### A crystal with a set effective hole mass among crystals of space group P-43m

Candidates: 10 crystals of space group P-43m. Wanted: an effective hole mass of 0.25 mₑ, tolerance 0.03 mₑ. The effective hole mass is computed candidate by candidate with mBJ in VASP 6.6.1. Structures come from an earlier relaxation with PBEsol.

Table of band gaps, one per candidate, from earlier calculations:

| candidate | band gap (eV) |
|---|---|
| Al4Sb3As | 1.4 |
| Mg3HgSe4 | 2.4 |
| Mg3CdSe4 | 3.3 |
| GaB3As4 | 1.0 |
| Zn3CdO4 | 2.1 |
| In4Sb3P | 0.4 |
| MgZn3Se4 | 3.0 |
| In4SbP3 | 0.8 |
| Mg3PbSe4 | 2.3 |
| Mg3ZnSe4 | 3.6 |

Earlier results for crystals of space group P-43m show a trend. Those with a larger band gap mostly have a larger effective hole mass. This guides the choice of the next candidate.

The first candidate is In4SbP3. Its effective hole mass comes out as 0.19 mₑ. Too low. So the next pick has a larger band gap. GaB3As4, with 1.0 eV, gives 0.23 mₑ. This is the crystal that was looked for. The search ends here.